We search 10 crystals that contain gallium for one with a minimum optical phonon frequency of 20.17 cm⁻¹ to within 3.00 cm⁻¹, computing each candidate in turn with PET-OMat-S in UPET. Previous calculations provide the following values of bulk modulus for the candidates:

\begin{tabular}{lrr}
\hline
candidate & structure & bulk modulus (GPa) \\
\hline
ZnGa4Ni & C2/m & 70.7 \\
Al3GaIn2P6 & Cm & 72.2 \\
GaIn7Sb7N & Cm & 38.2 \\
La2Ga4FeNi & Amm2 & 74.2 \\
Cr2GaCo & Heusler & 158.4 \\
Ga7As2P3N2 & Imm2 & 83.6 \\
Ga5As4N & Imm2 & 68.0 \\
LiGaS2 & I-42d & 44.0 \\
Ga3InC3 & P-6m2 & 110.1 \\
Ga2Co & P4/mmm & 111.9 \\
\hline
\end{tabular}

For crystals that contain gallium, a higher minimum optical phonon frequency has mostly been found together with a higher bulk modulus, and the selection relies on this.

The first candidate is La2Ga4FeNi, with a minimum optical phonon frequency of 59.92 cm⁻¹. The result exceeds the target. We turn to GaIn7Sb7N, whose bulk modulus is lower at 38.2 GPa, and obtain 22.12 cm⁻¹. The target is reached by GaIn7Sb7N at 22.12 cm⁻¹, after two runs.